This study seeks the biaxial strain in the (001) plane that brings the density of Au4S3O3 (C2) to 8.957 g/cm³, within 0.020 g/cm³, by means of PET-OMAD-S calculations with UPET. The set of settings at which runs were possible comprises 0, +1, +2 and +3 % and no others.

At +2 %, the first result is 9.054 g/cm³.

The current value is too high. As stretching a crystal usually lowers its density, the appropriate next setting is +3 %, for which the calculation returned 8.944 g/cm³.

This falls within the tolerance, and the search is accordingly concluded.

The interpolated setting for exactly 8.957 g/cm³ is approximately +2.88 %.